**Searching crystals that contain gallium for a set shear modulus**

Among 16 crystals that contain gallium, the aim was a shear modulus of 44.0 GPa to within 3.0 GPa. Each candidate was calculated in turn with MACE-MPA-0 in MACE 0.3.16.

From earlier calculations, the candidates had the following values of formation energy:

| candidate | formation energy (eV/atom) |
|---|---|
| Al4GaSb2As3 (R3m) | -0.299 |
| Ga3InSbAs2P (Pm) | -0.225 |
| GaBO3 (R-3c) | -2.282 |
| AlGa7P6N2 (R3m) | -0.362 |
| Ga2SiO5 (Pnma) | -2.347 |
| ScGaO3 (R-3c) | -2.736 |
| Al2Ga3InP6 (Cm) | -0.446 |
| Ta3GaRu2 (P4/mmm) | -0.253 |
| GaInAs2 (R3m) | -0.269 |
| MgScGaO4 (Imma) | -2.829 |
| Ga3InSb3As (Amm2) | -0.144 |
| Ga3CuAs2Se2 (P-4m2) | -0.414 |
| Zn2GaAgTe4 (I-42m) | -0.404 |
| Sc2GaN3 (Immm) | -1.275 |
| Mn2GaAgTe4 (I-42m) | -0.248 |
| La4Al3GaO12 (R-3) | -3.305 |

In earlier results for crystals that contain gallium, the shear modulus was mostly lower when the formation energy was higher. The candidates were chosen with this in mind.

1. The first candidate was ScGaO3, with a shear modulus of 65.4 GPa.
2. To bring the value down, we picked GaBO3, with a higher formation energy of -2.282 eV/atom, and obtained 98.7 GPa.
3. The result for GaBO3 moved away from the target, against the rule of thumb, so the formation energy was not all that counted. The search went on. Since the result was too high, we chose AlGa7P6N2, with a higher formation energy of -0.362 eV/atom. It gave 43.4 GPa.

With this result the crystal was identified, and the search was complete.